# A wanted formation energy among crystals that contain lutetium

Task: among 9 crystals that contain lutetium, find one with a formation energy of −3.3826 eV/atom, within 0.1000 eV/atom. The formation energy is calculated one candidate at a time with r2SCAN in GPAW 26.7.0. The mean atomic mass is already known for every candidate:

\begin{tabular}{lr}
\hline
candidate & mean atomic mass (u) \\
\hline
LuScTi2O7 (C2/c) & 38.88 \\
LuVS4 (I4\_1/amd) & 59.03 \\
LuBi (rock salt) & 191.97 \\
LuInCo2 (Pmma) & 101.91 \\
LuAuGe (P6\_3mc) & 148.19 \\
LuAsO3 (R-3c) & 59.58 \\
LuInAu2 (Heusler) & 170.93 \\
LuNbSiGeO8 (I-4m2) & 41.38 \\
LuPt2Si2 (I4/mmm) & 124.26 \\
\hline
\end{tabular}

Among crystals that contain lutetium, those with a higher mean atomic mass mostly have a higher formation energy, according to earlier results. The choice follows that.

A first run on LuInCo2 returns a formation energy of −0.3112 eV/atom. Above target, so LuNbSiGeO8 is chosen for its lower mean atomic mass of 41.38 u. It yields −2.8192 eV/atom. To bring the value down, the next candidate has a lower mean atomic mass: LuScTi2O7 (38.88 u). It returns −3.5596 eV/atom. The search ends without a match. Judging by the results so far and the rule behind the search, the wanted crystal should have a mean atomic mass between 38.88 u and 41.38 u. None of the untried candidates falls in that range. The closest result was that of LuScTi2O7, at −3.5596 eV/atom.